### A target band gap among crystals of space group P-4m2

We are looking for a crystal among 10 crystals of space group P-4m2 whose band gap is 0.75 eV to within 0.03 eV. The band gap is calculated for one candidate after another, using revPBE in SIESTA 5.4.2.

The table below lists the mean nearest-neighbour distance for each candidate, taken from earlier calculations.

```
candidate   mean nearest-neighbour distance (Å)
InBP2                                     2.210
GaBP2                                     2.142
GaSbP2                                    2.525
InBN2                                     1.806
GaIn3Pt2                                  2.775
Al2CuPt2Ir                                2.549
ZnSiP2                                    2.332
HfMoN2F2                                  2.186
GaAlSb2                                   2.721
AlBP2                                     2.141
```

Among crystals of space group P-4m2, earlier results show that the band gap is mostly smaller when the mean nearest-neighbour distance is larger. This guided which candidate we tried. The first candidate is GaSbP2, and its band gap comes out as 0.00 eV. Since we are below the target, we look for a smaller mean nearest-neighbour distance. For InBN2 it is 1.806 Å, and the result is 0.78 eV. That matches the target of 0.75 eV, and so this crystal is the one sought. The search took two runs in total.